**Finding the strain along [100] under uniaxial stress that gives Si4GeSn2C5 (Pm) a desired transverse strain**

We next determine the strain along [100] under uniaxial stress that gives Si4GeSn2C5 (Pm) a transverse strain of -0.7 %, within 0.1 %, through a series of r2SCAN calculations in VASP. Runs are available at -2.4, -1.2, +1.2 and +2.4 % and at no other settings.

A first run at -1.2 % returns 0.3 %. The value so far is too high. Since a crystal that is stretched in one direction usually shrinks across it, the next run moved to +1.2 %, which gave -0.3 %. From a straight line through the last pair of results, the target should be reached near +2.8 %. The nearest setting available to us is +2.4 %, and it yields -0.6 %. This meets the target of -0.7 % within the tolerance, which concludes the search.